Problem: which of 12 crystals of space group P2/c has a minimum direct gap of 1.186 eV within 0.100 eV? The minimum direct gap is calculated one candidate at a time with PBEsol in VASP 6.6.1.

The formation energy of each candidate is known from earlier calculations and is listed below.

| candidate | formation energy (eV/atom) |
|---|---|
| ScNbO4 | -3.197 |
| YScAlN3 | -1.605 |
| AlAgMo2O8 | -2.016 |
| NbInO4 | -2.354 |
| LaNbO4 | -3.264 |
| YTaS4 | -1.395 |
| ZrGeO4 | -2.542 |
| MgNb2O6 | -2.765 |
| NaAuTe4 | -0.224 |
| TaGaO4 | -2.530 |
| TaBi2SbO8 | -1.701 |
| NbGaO4 | -2.441 |

Rule from earlier results, limited to crystals of space group P2/c: a higher formation energy mostly goes with a smaller minimum direct gap. This rule guides the choice. The first run, on TaGaO4, yields 3.610 eV. The result exceeds the target. The next candidate has a higher formation energy: YTaS4 (-1.395 eV/atom), giving 1.179 eV. This crystal is the one sought, and the search ends after two runs.